Calculations with PBE in Quantum ESPRESSO 7.5 are used to find out which strain along [1-100] under uniaxial stress brings the volume per atom of In6SbAs4P (R3) to 29.97 Å³, to within 0.01 Å³. Only a fixed set of settings is available for the runs, namely -1, -0.5, 0, +0.5 and +1 %.

The first run, at +1 %, gives 30.20 Å³.

At this stage the value is too high. Since stretching a crystal usually gives it more volume, the search moved to 0 %, and the calculation there gave 30.07 Å³.

Drawing a straight line through the last two results puts the target at about -0.77 %. The closest available setting is -1 %, and there the value is 29.94 Å³.

The target lies between the results at -1 % and 0 %, so the next run is at -0.5 %, between the two. It gives 30.01 Å³.

The target of 29.97 Å³ lies between the results for -1 % and -0.5 %, which are neighbouring settings, but neither result is within the tolerance. The closest is -1 %, with 29.94 Å³. A straight line between the two results reaches the target at about -0.79 %.